Search over pressure for the lattice parameter c of BiSb3Te3Se3 (R3m)

Goal: find the pressure at which BiSb3Te3Se3 (R3m) has a lattice parameter c of 55.726 Å, within 0.100 Å. We use LDA calculations in CP2K. Values are available at 0, 1.5, 3, 4.5 and 6 GPa. Other settings have no entries.

Run 1 is at 0 GPa. The result is 57.696 Å. The last value was too high. It is known that pressure usually shortens the lattice parameters. The next run therefore uses 1.5 GPa, and the result is 56.809 Å. A straight line through the last two runs reaches the target at about 3.3 GPa. The nearest available setting is 3 GPa. It gives 56.196 Å. Drawing a straight line through the last two results puts the target near 4.2 GPa. The closest setting we can use is 4.5 GPa. The result is 55.734 Å. This is close enough to 55.726 Å. The search is complete.